## The biaxial strain in the (001) plane that gives Nb2MoO8 (Cmm2) a chosen minimum direct gap

The task is to find the biaxial strain in the (001) plane that brings the minimum direct gap of Nb2MoO8 (Cmm2) to 2.025 eV, within 0.010 eV. Each run uses MGGAC in VASP. The calculations use crystal structures relaxed beforehand with another method, HSE06. Only the settings 0, +1, +2 and +3 % are available for this search.

The first run, at +1 %, gives 2.172 eV. That exceeds the target. To learn which way to go, a second run at +3 % follows and returns 2.019 eV. The search stops at +3 %, which gives 2.019 eV and so meets the target. It needed two runs.